### Searching crystals that contain tin for a target effective hole mass

An effective hole mass of 3.4 mₑ is wanted, within 0.1 mₑ. The candidates are 8 crystals that contain tin. Each is calculated in turn, with GLLB-SC in GPAW. Relaxation of the structures was done beforehand, with PBE.

The band gap of each candidate is known from earlier calculations. The values are listed below.

```
candidate     structure  band gap (eV)
HfSn3O8            Pmmm            3.5
SiSnC2              R3m            1.9
Si21Ge2Sn          Cmm2            0.6
Na2SrSnO4         P-6m2            1.8
Mg6ZnSnSe8         C2/m            0.8
ZnSnH6             Imma            1.1
ZnCdSn2O6            R3            2.9
MgSnPb4Se2S4         Pm            0.6
```

Earlier results are available for crystals that contain tin. They show that those with a larger band gap mostly have a larger effective hole mass, and the candidates are chosen accordingly.

The search begins with MgSnPb4Se2S4. It gives 0.2 mₑ.

This is too low. So a crystal with a larger band gap is taken next: ZnCdSn2O6, with 2.9 eV. It gives 3.4 mₑ.

This crystal is accordingly the one looked for, and no further crystals are examined.